The mean nearest-neighbour distance of 10 crystals of space group I-4m2 is calculated one by one with r2SCAN+rVV10 in VASP 6.6.1 until one comes to 2.766 Å within 0.030 Å.

Candidates listed with their known mean atomic mass:

<table>
<tr><th>candidate</th><th>mean atomic mass (u)</th></tr>
<tr><td>Al2Ga2B3As7</td><td>53.6</td></tr>
<tr><td>MnFePd2</td><td>80.9</td></tr>
<tr><td>Ti2SiO2</td><td>31.2</td></tr>
<tr><td>ZnCd2Te3</td><td>112.2</td></tr>
<tr><td>SiSn</td><td>73.4</td></tr>
<tr><td>Cd5TeSe4</td><td>100.6</td></tr>
<tr><td>Ti2CO2</td><td>27.9</td></tr>
<tr><td>YTaO4</td><td>55.6</td></tr>
<tr><td>Ga3As2P</td><td>65.0</td></tr>
<tr><td>Ti2GeO2</td><td>40.1</td></tr>
</table>

Earlier results for crystals of space group I-4m2 show that those with a higher mean atomic mass mostly have a larger mean nearest-neighbour distance. This trend guides the choice of candidates, and it applies only to crystals of space group I-4m2.

Al2Ga2B3As7 comes first and gives 2.250 Å. This is too low, so a crystal with a higher mean atomic mass is next: Cd5TeSe4, with 100.6 u. It gives 2.671 Å. By linear estimate from the last two results, the target lies near a mean atomic mass of 111.2 u. The closest remaining candidate, ZnCd2Te3 at 112.2 u, gives 2.739 Å. This crystal is the one sought, and the search ends after three runs.